**On the strain along [100] under uniaxial stress required for a prescribed mean nearest-neighbour distance of EuFe2AsP (I4mm)**

Calculations with SevenNet-0 in SevenNet are used to find the strain along [100] under uniaxial stress at which the mean nearest-neighbour distance of EuFe2AsP (I4mm) is 2.4004 Å, within 0.0005 Å. Within the present scheme, calculations are possible exclusively at -2.4, -1.6, -0.8 and 0 %.

At 0 %, the first calculation yields 2.4075 Å. The current value is too high. It is known that stretching a crystal usually moves its atoms apart. The search therefore moves to -0.8 %, which yields 2.4036 Å. From a linear estimate based on the last two runs, the target lies at about -1.46 %. The next run is therefore made at -1.6 %, the nearest available setting, and gives 2.4001 Å. The result is within the tolerance, so the search is complete after three runs.

All runs discussed in this section are summarised in the table below, in the order of execution.

```
strain (%)  mean nearest-neighbour distance (Å)
0                                        2.4075
-0.8                                     2.4036
-1.6                                     2.4001
```